The question was at which biaxial strain in the (0001) plane the volume per atom of MgCdS2 (R3m) reaches 24.737 Å³, within 0.020 Å³. We answered it with SevenNet-0 calculations in SevenNet 0.13.0. The possible settings were 0, +0.5, +1 and +1.5 %, and runs were restricted to these.

The search began at 0 %. The result was 24.597 Å³. Because stretching a crystal usually gives it more volume and the last result was too low, the next setting followed directly: +1 %. Its run gave 24.895 Å³.

The last two runs, joined by a straight line, pointed to about +0.47 %. The next run was at +0.5 %, the nearest available setting, and gave 24.745 Å³. With that, the target was met and the search was closed.